Among 10 crystals of space group Pnma, we look for one with an effective electron mass of 0.48 mₑ, within 0.01 mₑ, calculating each candidate separately with PBE in the unnamed code. Below, the band gap of each candidate is given as found in earlier calculations.

```
candidate  band gap (eV)
Na2O                 1.8
SrCaSi               0.4
SrCaGe               0.5
LiMnAsO4             0.7
HfSeO5               2.8
SrF2                 7.0
SrMgO2               3.5
SrCaSn               0.3
SrZnO2               2.1
SrHgO2               0.5
```

Among crystals of space group Pnma, a larger band gap mostly goes with a larger effective electron mass, according to earlier results. The search uses this to choose the next candidate. First in line is SrZnO2, with a calculated value of 0.31 mₑ. Too low. A larger band gap should help, so SrMgO2 (3.5 eV) comes next and yields 0.36 mₑ. Next comes SrF2, whose band gap of 7.0 eV is closest to the linear estimate of 6.9 eV. Its result is 0.48 mₑ. This is the crystal that was sought, and no further candidates need to be checked.